Calculations with r2SCAN in GPAW were used to find the pressure that brought the lattice parameter c of KNbSe3 (R3m) to 8.91 Å, within 0.02 Å. Settings available for the runs: 0, 1.5, 3 and 4.5 GPa. Nothing in between could be run.

A first calculation at 0 GPa gave 9.17 Å.

The value so far was too high. Since pressure usually shortens the lattice parameters, the next run used 3 GPa, on the side this pointed to, and gave 8.92 Å. This result was close enough to the target of 8.91 Å, within the tolerance, and the search was finished.